# Screening crystals that contain aluminium for a target band gap

Target: a band gap of 0.40 eV, within 0.06 eV, among 8 crystals that contain aluminium. Candidates are calculated sequentially with LDA in PySCF. The crystal structures were relaxed beforehand with PBEsol.

The table below gives the known mean atomic mass of every candidate.

```
candidate    structure  mean atomic mass (u)
Al3InSb4         Pm-3m                    85
Al2SbAs            R3m                    63
AlSb              Cmcm                    74
Al2InSb3          P3m1                    89
AlAs       zinc blende                    51
Al2InAsP2         Imm2                    51
GdAl2      cubic Laves                    70
AlInP2           P-4m2                    51
```

The search draws on a trend seen in earlier results for crystals that contain aluminium, where a higher mean atomic mass mostly comes with a smaller band gap.

The calculation for AlSb, the first candidate, yields a band gap of 0.00 eV. The result lies below the target. We therefore move to a lower mean atomic mass and try Al2SbAs (63 u), which gives 0.40 eV. This crystal meets the target of 0.40 eV, which concludes the search after two runs.